Question: at which pressure does the density of BaTiO3 (P4mm) reach 5.92 g/cm³, within 0.02 g/cm³? Calculations with PBE in the unnamed code answer it. The accessible settings are limited to -1, 0, 1.8, 3, 4.2, 7, 9, 15, 18, 30, 45, 50, 60, 75 and 100 GPa.

First run: 0 GPa, giving 5.80 g/cm³. So far the value is too low, and pressure raises the density. Hence the next run uses 3 GPa. Result: 5.97 g/cm³. Drawing a straight line through the last two results puts the target near 2.1 GPa. The run at 1.8 GPa, the nearest setting, gives 5.91 g/cm³. The target 5.92 g/cm³ is met within the tolerance, and the search ends.